The question is at which strain along [110] under uniaxial stress the uniaxial stress of Hg2Pt (P4/mmm) reaches 1.0 GPa, within 0.1 GPa. Calculations with r2SCAN in VASP answer it. Runs are available only at -3, -1.5, +1.5 and +3 %.

Starting at -1.5 %, the value is -0.4 GPa. The next run uses +3 % and gives 1.0 GPa. This choice follows from the last result, which was too low, and from the fact that more stretching needs more tensile stress. This lies close enough to the target of 1.0 GPa. The search stops after two runs.